Which of 8 crystals that contain magnesium has a minimum direct gap of 2.18 eV, within 0.10 eV? We calculated the minimum direct gap for one candidate at a time with optB88-vdW in VASP.

The formation energy of each candidate is already known from earlier calculations:

```
candidate        structure  formation energy (eV/atom)
MgCu2SiSe2S2          Fmm2                       -0.70
MgTiO3                 R3c                       -3.28
Mg4TeSe3             P-43m                       -1.24
MgP2O6                C2/m                       -2.37
LiMgBi        half-Heusler                       -0.48
MgBe2P2              P-3m1                       -0.58
MgAs2O6               C2/m                       -1.63
MgSb2O6               C2/m                       -1.81
```

The choice is guided by earlier results for crystals that contain magnesium: in these, a higher formation energy usually comes with a smaller minimum direct gap.

The search starts with MgTiO3, giving 3.49 eV. Too high. A higher formation energy should help, so MgP2O6 (-2.37 eV/atom) comes next, giving 5.19 eV. MgP2O6 does not follow the rule of thumb: its result lies further from the target, so the formation energy alone is not enough. We continued. Since the result is too high, we chose LiMgBi, whose formation energy is higher at -0.48 eV/atom, and obtained 0.51 eV. Linearly, the target should lie at a formation energy of about -1.15 eV/atom. The nearest remaining crystal is Mg4TeSe3 (-1.24 eV/atom), which gives 2.13 eV. This crystal matches the target of 2.18 eV, and the search stops.